## Tuning the density of Fe2NiPdPt2 (Cm) by strain along [100] under uniaxial stress

The target is a density of 14.391 g/cm³ for Fe2NiPdPt2 (Cm), with a tolerance of 0.010 g/cm³. The setting varied is strain along [100] under uniaxial stress, and each point is calculated with LDA in VASP. Runs are restricted to 0, +1.2, +2.4 and +3.6 %, with no intermediate settings possible.

At 0 %, the first calculation yields 14.417 g/cm³. The value so far is too high. Since stretching a crystal usually lowers its density, the next run uses +1.2 %, which gives 14.356 g/cm³. Between the neighbouring settings 0 % and +1.2 %, the result crosses 14.391 g/cm³, but neither setting lands within the tolerance. The nearest result is 14.417 g/cm³, at 0 %. Interpolating linearly between the two gives about +0.5 % for the target.